The search covers 10 crystals that contain indium, with the aim of finding a minimum direct gap of 0.52 eV (tolerance 0.03 eV). Candidates were calculated one after another with PBE+D3 in CP2K. All crystal structures were relaxed beforehand with PBE. The mean atomic mass of each candidate, known beforehand, is listed below.

| candidate | structure | mean atomic mass (u) |
|---|---|---|
| GaIn3P4 | P-43m | 67 |
| Al2Ga2InSb5 | Imm2 | 92 |
| In2Ge2O7 | Fd-3m | 44 |
| CsInSO | Pmm2 | 74 |
| AlGa3In2N6 | P3m1 | 46 |
| Ga2In3P5 | I-4m2 | 64 |
| Al3GaIn2As6 | Cm | 69 |
| AlGaIn2O6 | Cm | 42 |
| AlGaIn2S6 | Cm | 52 |
| In2S3 | R-3c | 65 |

Within crystals that contain indium, earlier results link a higher mean atomic mass to a smaller minimum direct gap in most cases. The candidates were chosen on this basis.

The search starts with Al2Ga2InSb5, which gives 0.19 eV. The result is too low. The next candidate, CsInSO, has a lower mean atomic mass (74 u) and gives 0.39 eV. Linear estimate: a mean atomic mass of about 62 u. Nearest remaining candidate: Ga2In3P5, with 64 u. Result: 0.69 eV. A straight line through the last two results puts the target at a mean atomic mass of about 70 u. Of the remaining candidates, Al3GaIn2As6 (69 u) comes nearest and gives 0.50 eV. This crystal is the one sought, and the search ends after four runs.